Using LDA in SIESTA, we calculate the effective electron mass of 10 crystals that contain cadmium one by one until a value of 0.25 mₑ, within 0.01 mₑ, is found. For each candidate, the band gap from earlier calculations is given in the table below.

| candidate | band gap (eV) |
|---|---|
| CdGeO3 (R-3c) | 1.13 |
| Cd5HgTe6 (P3m1) | 0.44 |
| Cd3Br4F2 (I4/mmm) | 1.82 |
| BeCd2HgTe4 (Pmm2) | 0.72 |
| CdSnO3 (R-3) | 0.99 |
| ZnCdHgTe3 (P3m1) | 0.37 |
| MgCd2Se3 (I-4m2) | 1.17 |
| ZnCdMo2O8 (P2) | 2.11 |
| MgZn2CdO4 (Amm2) | 0.78 |
| CdPbSe2 (P6_3mc) | 0.95 |

Among crystals that contain cadmium, a larger band gap has mostly gone together with a larger effective electron mass in earlier results, and the choice of candidates is guided by this. We start with ZnCdMo2O8, which gives 1.51 mₑ. With the result above the target, we continue with Cd5HgTe6, whose band gap is smaller at 0.44 eV. It gives 0.04 mₑ. A straight line through the last two results puts the target at a band gap of about 0.68 eV. Of the crystals left, BeCd2HgTe4 comes nearest, with 0.72 eV, and gives 0.07 mₑ. The value falls short of the target, so we turn to a larger band gap and calculate CdPbSe2 (0.95 eV), which yields 0.24 mₑ. The search thus ends with this crystal, which meets the target within the tolerance.